Which of the films that contain lithium comes closest to a target work function?

Which of 11 films that contain lithium has a work function of 4.001 eV, within 0.070 eV? The work function is calculated with PBE in CP2K 2026.2, one candidate at a time. We start from known values. The mean nearest-neighbour distance of each candidate has been calculated before, and the table shows the results.

```
candidate       crystal structure                     film  mean nearest-neighbour distance (Å)
LiBC5(010)                   Amm2                    3.8 Å                               1.4587
LiAg2(0001)                 P-3m1                    6.8 Å                               2.7339
Li2Au5(100)                  C2/m                    9.4 Å                               2.7348
LiNiP(100)                      –   8 Å, Li at the surface                               2.3192
Li3Y2(11-20)                    –    8 Å, Y at the surface                               3.0572
LiHf3Ge2(101)                   –   8 Å, Li at the surface                               2.7142
Li3Ag2(11-20)                   –   8 Å, Ag at the surface                               2.6792
LiGaNi2P2(100)                  –   8 Å, Ga at the surface                               2.3643
Li5Cd2(110)                     –  11 Å, Cd at the surface                               2.9122
Li5Sc2(110)                     –  11 Å, Sc at the surface                               3.0245
LiZn(111)                   Fd-3m                    3.5 Å                               2.5930
```

Since earlier results for films that contain lithium show the work function mostly falling as the mean nearest-neighbour distance rises, we choose candidates with this in mind. Our first choice is LiGaNi2P2(100), which gives 4.813 eV. Too high. We therefore choose Li5Cd2(110), whose mean nearest-neighbour distance is larger (2.9122 Å), and find 3.747 eV. The linear estimate from the last two results is a mean nearest-neighbour distance of about 2.7816 Å. We take Li2Au5(100), whose mean nearest-neighbour distance of 2.7348 Å is nearest, and obtain 4.236 eV. The last step is to compare the remaining candidates with the range the search now calls for. By the search rule and the results so far, a mean nearest-neighbour distance between 2.7348 Å and 2.9122 Å is needed to reach 4.001 eV. None of the untried candidates has one. With three runs made in total, the search ends, and the closest result belongs to Li2Au5(100), with 4.236 eV.